# Which of the crystals that contain sulfur has the wanted band gap

Out of 11 crystals that contain sulfur, we want the one with a band gap of 2.04 eV, within 0.05 eV. Calculations use GLLB-SC in GPAW 26.7.0 and treat one candidate at a time. We did not relax the structures again, since they had already been relaxed with r2SCAN+rVV10.

The mean atomic mass is already known for every candidate and is listed below.

```
candidate         mean atomic mass (u)
Sn4Se3S (Pm)                      93.0
PdGeS3 (C2/m)                     55.0
HfSn2Se3S3 (Cm)                   83.2
Mo2TeSe2S (P3m1)                  84.9
Mo4Te5Se2S (Cm)                  101.0
ZrSn2Se3S3 (Cm)                   73.5
ScGeBi3S7 (P3m1)                  80.7
Sn8Te5S3 (Cm)                    105.2
PbSnS2 (Amm2)                     97.5
W4TeS7 (R3m)                      90.6
PdSiS3 (C2/m)                     46.1
```

Among crystals that contain sulfur, a higher mean atomic mass has so far mostly gone with a smaller band gap. This guides the choice of the next candidate.

The first candidate is PdSiS3, and its band gap comes out as 2.20 eV. The value exceeds the target. Next is PdGeS3, with a higher mean atomic mass, namely 55.0 u. The calculation gives 2.05 eV. So this is the crystal we were looking for.